**Screening crystals with the spinel structure that contain oxygen for a target mean nearest-neighbour distance**

The question here is which of 11 crystals with the spinel structure that contain oxygen has a mean nearest-neighbour distance of 2.219 Å, within 0.007 Å, where the mean nearest-neighbour distance is calculated with SevenNet-0 in SevenNet 0.13.0 one candidate at a time.

For guidance, the table below gives the known mean atomic mass of each candidate.

| candidate | mean atomic mass (u) |
|---|---|
| ZnGa2O4 | 38 |
| MgGa2O4 | 33 |
| MnAl2O4 | 25 |
| Cr2CoO4 | 32 |
| Cr2NiO4 | 32 |
| Ga2CoO4 | 37 |
| Ga2CdO4 | 45 |
| In2CdO4 | 58 |
| MgIn2O4 | 45 |
| CoNi2O4 | 34 |
| TiNi2O4 | 33 |

To pick candidates, we rely on what earlier results for crystals with the spinel structure that contain oxygen show: those with a higher mean atomic mass mostly also have a larger mean nearest-neighbour distance.

Starting with MgGa2O4, the mean nearest-neighbour distance is 2.003 Å. Because the result is too low, we choose In2CdO4 next, whose mean atomic mass of 58 u is higher. Its value is 2.219 Å. This is the crystal we were looking for, so the search ends here, after two runs.